## A target density among crystals of space group C2/m

To find which of 16 crystals of space group C2/m reaches a density of 3.89 g/cm³ within 0.20 g/cm³, the candidates are calculated one by one with SevenNet-0 in SevenNet. Listed below is the mean atomic mass of each candidate, which is already known.

| candidate | mean atomic mass (u) |
|---|---|
| LaYO3 | 55.16 |
| LiNbO3 | 29.57 |
| Zr4CuAg | 89.39 |
| Sc5In2N7 | 39.46 |
| Ca2LuRuO6 | 45.22 |
| ZrTiW2C4 | 69.35 |
| Hf6SiSnO16 | 61.40 |
| In2Pd3Bi2 | 138.12 |
| Sc5GaN6 | 31.55 |
| Y6ScInN8 | 50.33 |
| AgBiO2 | 87.21 |
| Cs2AgAuO2 | 100.44 |
| SrCaPd4As4 | 85.31 |
| ScInN2 | 46.95 |
| Fe3Ni | 56.56 |
| ZrHfTi2O8 | 41.12 |

The choice of the next candidate draws on earlier results for crystals of space group C2/m: there, a higher mean atomic mass mostly accompanies a higher density.

Starting with Hf6SiSnO16, the calculation gives 8.42 g/cm³. The result is too high, so the next candidate should have a lower mean atomic mass: Sc5GaN6, at 31.55 u, which gives 4.69 g/cm³. With the value too high, LiNbO3 follows, having a lower mean atomic mass of 29.57 u. It gives 3.90 g/cm³. The tolerance is satisfied, which identifies this crystal as the one the search was looking for.